### Screening crystals that contain arsenic by Young's modulus

Among 14 crystals that contain arsenic, we look for a Young's modulus of 94.1 GPa, with a tolerance of 3.0 GPa. The Young's modulus is calculated with MACE-MPA-0 in MACE, one crystal after another.

Earlier calculations give the mean nearest-neighbour distance for every candidate, as listed here.

| candidate | mean nearest-neighbour distance (Å) |
|---|---|
| AlGa4As5 (Imm2) | 2.4788 |
| Ga3InSb3As (Amm2) | 2.6509 |
| PbAs2O6 (P-31m) | 1.9539 |
| NaScMn4As4 (C2/m) | 2.4963 |
| SrMgCuAs2 (P3m1) | 2.7037 |
| Ga6SbAs2P3 (Pm) | 2.4219 |
| Ga2In6SbAsP6 (Cm) | 2.5215 |
| Mg3Cu3As4 (P-43m) | 2.5189 |
| In2AsP (R-3m) | 2.7905 |
| MgGeAsN (P3m1) | 2.0710 |
| GaInAsN (R3m) | 2.1517 |
| Fe3NiAsP (Pmn2_1) | 2.2673 |
| AlGa5BiAs5 (P3m1) | 2.5040 |
| Ga4SbAs3 (P-43m) | 2.5241 |

For crystals that contain arsenic, earlier results suggest that as the mean nearest-neighbour distance rises, the Young's modulus tends to fall. That helps in choosing which candidate to try. Our first choice is GaInAsN, with a result of 76.7 GPa. Too low, so we pick a smaller mean nearest-neighbour distance. For PbAs2O6, with 1.9539 Å, we get 134.8 GPa. A straight line through the last two results puts the target at a mean nearest-neighbour distance of about 2.0925 Å. Of the crystals left, MgGeAsN comes nearest, at 2.0710 Å, and gives 95.2 GPa. This crystal meets the target of 94.1 GPa, so the search stops after three runs.